### Finding the right thickness of a film with (10-10) faces for a chosen surface energy in PdTe2 (CdI2 type)

At which thickness of a film with (10-10) faces does the surface energy of PdTe2 (CdI2 type) reach 0.35 J/m², within 0.01 J/m²? Calculations with PET-MAD-S 1.6 in UPET can answer this. Runs were possible at a fixed set of settings only. These were 7.1, 10.6, 14.2 and 17.7 Å.

We start at 14.2 Å. The result is 0.32 J/m².
This falls short of the target. A single run cannot show the trend, so we test 10.6 Å. It gives 0.29 J/m².
Wrong direction. We switch to 17.7 Å and get 0.35 J/m².
That meets the target of 0.35 J/m², so the search is over.